To find which of 8 films with (100) faces reaches an ionisation energy of 8.293 eV (within 0.200 eV), candidates were run one by one with HSE03 in the unnamed code. Relaxation of the crystal structures had been carried out with PBEsol beforehand. The table below lists the band gap of each candidate, taken from earlier calculations.

```
candidate,crystal structure,film,band gap (eV)
KLaTi2O6(100),I-42m,10.9 Å,3.667
YNbO4(100),P2_1,15.3 Å,3.761
Li10V3Al5Co2O20(100),–,"10 Å, Co at the surface",0.380
Li2VAlO4(100),–,"10 Å, V at the surface",2.651
MnCoF4(100),–,"10 Å, F at the surface",2.193
HfO2(100),P4_2/nmc,8.9 Å,4.370
TiO2(100),P4_2/mnm,9.2 Å,3.783
ZrTiO4(100),Pmn2_1,7.8 Å,5.251
```

Earlier results for films with (100) faces show that those with a larger band gap mostly have a higher ionisation energy. This guides the choice of candidates. A first calculation for Li2VAlO4(100) returns 4.206 eV. Too low. Moving to a larger band gap, the next candidate is ZrTiO4(100) (5.251 eV), which gives 8.258 eV. ZrTiO4(100) meets the target with 8.258 eV, after two runs.